Tuning the strain normal to the plane of SnO (P4/nmm) through the biaxial strain in the (001) plane

We vary the biaxial strain in the (001) plane for SnO (P4/nmm). The goal is a strain normal to the plane of 1.94 %, within 0.20 %. The calculations use rVV10 in the unnamed plane-wave code. The runs are limited to -2, -1, +1 and +2 %.

We begin with +2 %. This gives -1.92 %. The last result was too low. The next step follows from the fact that a crystal that is stretched in a plane usually gets thinner across it. We therefore try -1 %. The run gives 1.00 %. The last two runs give a linear estimate of about -2.0 %. The nearest available setting is -2 %. There we get 2.06 %. The result agrees with 1.94 % within the tolerance. The search ends after three runs.